Search among crystals that contain yttrium for a target band gap

The aim is to find, among 12 crystals that contain yttrium, one with a band gap of 1.7 eV, within 0.2 eV. Candidates are calculated one by one with LAK in VASP. Before these calculations, all structures were relaxed with PBEsol. Each candidate's mean atomic mass is available in advance, as listed here.

| candidate | structure | mean atomic mass (u) |
|---|---|---|
| YZrHf2 | P-6m2 | 134.28 |
| Y2GaN3 | P3m1 | 48.26 |
| Y2MgGe2 | P4/mbm | 69.48 |
| YNi4B | P6/mmm | 55.75 |
| YPd4B | P6/mmm | 87.57 |
| LaYSc2O6 | I-42m | 41.37 |
| LaYRu4Si4 | Cmmm | 74.44 |
| YGa2InO6 | R3 | 43.92 |
| Y7GaN8 | P-6m2 | 50.26 |
| YSc2InN4 | R-3m | 43.71 |
| LuYSi2O7 | C2 | 39.28 |
| LaYTaNbO8 | C2 | 52.47 |

Trend from earlier results, limited to crystals that contain yttrium: higher mean atomic mass, mostly smaller band gap. Candidates are picked accordingly.

Starting with YPd4B gives a band gap of 0.0 eV. Since the value is below the target, a candidate with a lower mean atomic mass follows: Y2MgGe2, at 69.48 u. Result: 0.0 eV. This is too low, so the next candidate has a lower mean atomic mass: YGa2InO6, with 43.92 u. It gives 3.5 eV. The straight line through the last two results reaches the target at a mean atomic mass of about 57.07 u, and YNi4B (55.75 u) is closest among those left. It gives 0.0 eV. Linear estimate: mean atomic mass about 50.00 u. Nearest remaining candidate: Y7GaN8, at 50.26 u. Result: 1.6 eV. It matches the target of 1.7 eV. Search complete after five runs.